Here the task is to pick, out of 11 crystals that contain tin, one whose volume per atom is 11.56 Å³, within 0.50 Å³. Each candidate is run separately with MACE-MPA-0 in MACE 0.3.16. Each candidate's mean atomic mass is already available and listed here.

```
candidate       structure  mean atomic mass (u)
Mg2Zn2Ge3SnO12         R3                    35
Si3SnO8               P-4                    28
Sr2ZrSnS2O4          I4/m                    51
SnPb                 R-3m                   163
KSn2BiO6            Fm-3m                    58
Cu3Pd3Sn2            R-3m                    93
AgAu2Sn3            P-6m2                   143
GeSn3O8              C2/m                    46
HfGe2SnO8           I-4m2                    48
BaSrSnPbO6           P3m1                    65
Na4SnO3                Cc                    32
```

Among crystals that contain tin, a higher mean atomic mass mostly goes with a larger volume per atom, at least in earlier results. That is a useful guide here.

For AgAu2Sn3, the first candidate, the calculation gives 23.95 Å³. That is too high, so a crystal with a lower mean atomic mass comes next: GeSn3O8, whose mean atomic mass is 46 u. It gives 11.80 Å³. This one is within tolerance: GeSn3O8 at 11.80 Å³. That makes two runs in all.